The question is at which shear strain between [100] and [010] the mean nearest-neighbour distance of Sc4AlInN6 (Cm) reaches 2.144 Å, within 0.002 Å. We answer it with PET-OMAD-S calculations in UPET. We can only run the calculation at a fixed set of settings, namely 0, +1.8, +3.6 and +5.4 %.

The first run, at 0 %, gives 2.174 Å. So the opening run was at the edge of the range, and it gave too high a value. There is no room to go further out, which means every remaining candidate is on one side. We take +1.8 % next and get 2.160 Å. Using a straight line through the two latest runs, we'd expect the target at about +3.9 %. We run the nearest setting, +3.6 %, and get 2.145 Å. That meets the target of 2.144 Å within the tolerance. The search took three runs in total.